Among 16 crystals of three elements, which has a degree of spin polarisation near the Fermi level of 22.33 %? We accept a deviation of 3.00 %. The degree of spin polarisation near the Fermi level comes from PBE calculations in CP2K, one candidate at a time. The geometries come from an earlier relaxation with rev-vdW-DF2.

The table gives the known mean atomic mass of each candidate.

\begin{tabular}{lrr}
\hline
candidate & structure & mean atomic mass (u) \\
\hline
TiReTe4 & P-6m2 & 124.08 \\
MnFeSe2 & P-4m2 & 67.18 \\
ReSnS4 & P3m1 & 72.19 \\
NbCrSe4 & P2/m & 76.80 \\
CrRuCl6 & R3 & 45.72 \\
CrPtS4 & P2/m & 62.55 \\
HfVTe4 & P2/m & 123.31 \\
VSbS3 & P3m1 & 53.78 \\
MnPTe3 & C2/m & 93.74 \\
CrSbS3 & P3m1 & 53.99 \\
ReSnSe4 & P3m1 & 103.47 \\
Re2SeS3 & P3m1 & 91.26 \\
CdMoCl6 & R-3m & 52.63 \\
ReSnSe4 & P2/m & 103.47 \\
MnCrCl6 & R3 & 39.95 \\
CrWTe4 & P-6m2 & 124.37 \\
\hline
\end{tabular}

For crystals of three elements, earlier results show that a higher mean atomic mass mostly goes with a lower degree of spin polarisation near the Fermi level. This guides the choice.

1. We start with Re2SeS3, which gives 16.97 %.
2. The value is too low. Next comes NbCrSe4, whose mean atomic mass is lower, at 76.80 u. It gives 12.91 %.
3. The rule of thumb failed for NbCrSe4. Its result is further from the target, so mean atomic mass is not the whole story. The search continues. Since the value is too low, the next candidate has a lower mean atomic mass. That is MnFeSe2, with 67.18 u. Its result is 23.16 %.

This crystal fits. No further candidate is needed.